Finding a target Young's modulus among crystals that contain boron

Target: a Young's modulus of 257 GPa, within 20 GPa, among 15 crystals that contain boron. Calculations are r2SCAN+rVV10 in the unnamed code, one candidate per run. Listing the volume per atom of each candidate, taken from calculations done before:

| candidate | structure | volume per atom (Å³) |
|---|---|---|
| MoB2 | P6_3/mmc | 9.09 |
| Pb3BPO3 | P6_3/mmc | 17.96 |
| VB2 | P6_3/mmc | 8.25 |
| WB2 | P6_3/mmc | 9.09 |
| BP | zinc blende | 11.63 |
| TaB2 | P6_3/mmc | 9.69 |
| BP | R3m | 16.45 |
| BAs | zinc blende | 13.61 |
| GaBO3 | R-3c | 8.51 |
| BN | rock salt | 5.31 |
| BP | P-6m2 | 16.38 |
| CrB2 | P6_3/mmc | 7.71 |
| Ba3BPO3 | P6_3/mmc | 22.04 |
| InBO3 | R-3c | 10.40 |
| AlB5N6 | P-62m | 9.49 |

I go by a trend among crystals that contain boron: a larger volume per atom usually comes with a lower Young's modulus.

Candidate 1 is WB2. Result: 578 GPa.

That is too high, so next is a crystal with a larger volume per atom: BP (P-6m2), at 16.38 Å³. It gives 115 GPa.

The linear estimate from the last two results is a volume per atom of about 14.14 Å³. The closest remaining candidate is BAs, at 13.61 Å³, which gives 313 GPa.

The search turns up nothing further. What I have so far, together with the rule behind the search, places the wanted volume per atom between 13.61 Å³ and 16.38 Å³. I have no untried candidate in that range. My closest result remains 313 GPa, for BAs.